Task: find which of 12 crystals that contain strontium has a band gap of 4.0 eV, within 0.1 eV. The band gap is calculated for one candidate at a time, with PBEsol in CP2K 2026.2. Formation energy for each candidate, known from earlier calculations:

| candidate | formation energy (eV/atom) |
|---|---|
| Sr2I2O (Cmmm) | -2.08 |
| Sr3Al6In2CdSb3 (P31m) | -0.18 |
| Sr2H3NO6 (P-62m) | -1.65 |
| BaSrHfTiO6 (I-4) | -3.38 |
| Sr3Mn2O8 (R-3m) | -2.39 |
| BaSr2Sn3O9 (P-3m1) | -2.13 |
| SrMnWO6 (P312) | -2.43 |
| SrCaZr2O6 (Imm2) | -3.37 |
| SrAg2S2 (I4_1/amd) | -0.89 |
| Sr2Sc2As2C (P-6m2) | -0.43 |
| Sr2NbPO6 (P4/mmm) | -2.50 |
| SrHfO3 (I4/mcm) | -3.54 |

The choice follows a trend seen in earlier results. For crystals that contain strontium, those with a higher formation energy mostly have a smaller band gap. First candidate: Sr2I2O. Its band gap is 2.3 eV. Below target. Next candidate: BaSrHfTiO6, whose formation energy is lower at -3.38 eV/atom. Result: 2.5 eV. The result is below target. We move to a lower formation energy and pick SrHfO3 (-3.54 eV/atom). Result: 4.0 eV. This is the crystal in question, and the search is done.